# Search among films with (110) faces that contain oxygen for a wanted electron affinity

This search went through 11 films with (110) faces that contain oxygen to find one with an electron affinity of 2.4 eV, within 0.1 eV, with the electron affinity obtained for each candidate in turn from HSE06 calculations in VASP. Structural relaxation had been carried out earlier with PBE, and the relaxed structures were used as given.

Before the search began, we collected the band gap of each candidate from earlier calculations, as shown in the table.

```json
[
  {"candidate": "GeSnO4(110)", "crystal structure": "I4_1md", "film": "9.4 Å", "band gap (eV)": 3.17},
  {"candidate": "SiGeO4(110)", "crystal structure": "C222_1", "film": "5.1 Å", "band gap (eV)": 5.94},
  {"candidate": "Si7S12O2(110)", "crystal structure": "–", "film": "14 Å, O at the surface", "band gap (eV)": 4.31},
  {"candidate": "SiCO4(110)", "crystal structure": "C222_1", "film": "9.0 Å", "band gap (eV)": 6.67},
  {"candidate": "SiO2(110)", "crystal structure": "C222_1", "film": "4.4 Å", "band gap (eV)": 7.27},
  {"candidate": "In2Ge2O7(110)", "crystal structure": "C2/m", "film": "16.0 Å", "band gap (eV)": 3.13},
  {"candidate": "ZnO(110)", "crystal structure": "rock salt", "film": "10.7 Å", "band gap (eV)": 1.34},
  {"candidate": "MgZnO2(110)", "crystal structure": "P4/mmm", "film": "8.6 Å", "band gap (eV)": 2.79},
  {"candidate": "MgO(110)", "crystal structure": "–", "film": "10 Å, Mg at the surface", "band gap (eV)": 3.43},
  {"candidate": "TiO2(110)", "crystal structure": "I4_1/amd", "film": "6.7 Å", "band gap (eV)": 3.61},
  {"candidate": "HfSiO4(110)", "crystal structure": "F-43m", "film": "5.9 Å", "band gap (eV)": 6.13}
]
```

Among films with (110) faces that contain oxygen, earlier results indicated that the electron affinity was mostly smaller where the band gap was larger. The search was guided by this.

ZnO(110) was taken first, and its electron affinity came out at 4.8 eV. Since the value was too high, the next candidate had a larger band gap. This was Si7S12O2(110), with a band gap of 4.31 eV, and it gave 4.0 eV. That was too high, so a crystal with a larger band gap came next: SiO2(110), whose band gap was 7.27 eV. It gave 2.4 eV. This was the crystal we had been looking for, and the search ended there.